### Looking through crystals with the Heusler structure for a given elastic constant C12

The task here is to find, among 15 crystals with the Heusler structure, a crystal whose elastic constant C12 is 126 GPa within 4 GPa. Each candidate is calculated in turn with PBEsol in VASP 6.6.1. Earlier calculations provide the volume per atom of every candidate. These values are collected in the following table.

```
candidate  volume per atom (Å³)
MnNi2Sn                   13.25
MnNi2Si                   11.10
ScPd2Sn                   17.13
TaAlNi2                   12.97
Li2CuBi                   16.43
LuMnRh2                   15.60
TaFe2W                    13.52
TiCo2Sn                   13.52
Ni2CuSn                   12.82
MnNi2Ge                   11.68
TiMnRh2                   13.92
ZrGaCo2                   13.35
MnAg2Sn                   17.67
LiCd2Pt                   16.78
YInPd2                    18.73
```

We know from earlier results that, within crystals with the Heusler structure, a larger volume per atom usually comes with a lower elastic constant C12, and we let this guide the choice.

1. We begin with YInPd2, whose elastic constant C12 comes out at 103 GPa.
2. The result lies below the target, and we therefore turn to a crystal with a smaller volume per atom: MnAg2Sn, whose volume per atom is 17.67 Å³. It gives 100 GPa.
3. For MnAg2Sn the value has moved the wrong way, although the volume per atom suggested otherwise. This is a reminder that the volume per atom is only a rough guide, and the search continues. Since the value is too low, we choose Li2CuBi, which has a smaller volume per atom of 16.43 Å³. The calculation yields 49 GPa.
4. Contrary to the rule of thumb, Li2CuBi takes us further from the target. The volume per atom evidently does not decide the matter alone, and we continue. To raise the value, the next candidate is Ni2CuSn, with a smaller volume per atom, namely 12.82 Å³. Its result is 172 GPa.
5. A straight line through the last two results puts the target at a volume per atom of about 14.17 Å³. Of the candidates left, TiMnRh2 comes nearest, at 13.92 Å³, and it gives 170 GPa.
6. To bring the value down, the next candidate is LuMnRh2, with a larger volume per atom, namely 15.60 Å³. Its result is 124 GPa.

With this value inside the tolerance, the search is complete after six runs, and this crystal is the one sought.